Task: among 10 crystals of space group F-43m, find one with a minimum direct gap of 1.157 eV, within 0.200 eV. The minimum direct gap is calculated one candidate at a time with HSE06@PBE in GPAW. Structures come from an earlier relaxation with PBE. Each candidate comes with a known mean atomic mass, as follows:

```
candidate   mean atomic mass (u)
MgGa4CdO8                   38.8
ZrSiO4                      30.6
KBH4                         9.0
ZnCdRh4O8                   51.2
MoTeBr                     101.2
CsRbZrCl6                   58.0
NaSrLaWO6                   52.9
RbSrLaMoO6                  50.4
WSBr                        98.6
CsRbSnBr6                   90.7
```

Among crystals of space group F-43m, those with a higher mean atomic mass mostly have a smaller minimum direct gap, according to earlier results. The choice follows that.

To begin, WSBr was calculated. It gives 1.781 eV. To bring the value down, the next candidate has a higher mean atomic mass: MoTeBr (101.2 u). It returns 1.223 eV. With this result, the crystal sought is identified.